**Finding the biaxial strain in the (0001) plane that gives YScAl2O6 (P-3m1) the wanted minimum direct gap**

We want to know at what biaxial strain in the (0001) plane the minimum direct gap of YScAl2O6 (P-3m1) comes to 4.20 eV, give or take 0.01 eV. To find out, we run PBE in GPAW. Calculations are limited to this set: -3, -2, -1 and 0 %.

The first setting is −3 %, which gives 4.31 eV.

The first run used the setting at one end of the range, and its result was already too high. That leaves only the settings on one side, so the next run uses −2 %, which gives 4.26 eV.

A straight line through the last two runs reaches the target at about −0.8 %. The nearest setting available is −1 %, which gives 4.20 eV.

The result lies within the tolerance, which completes the search.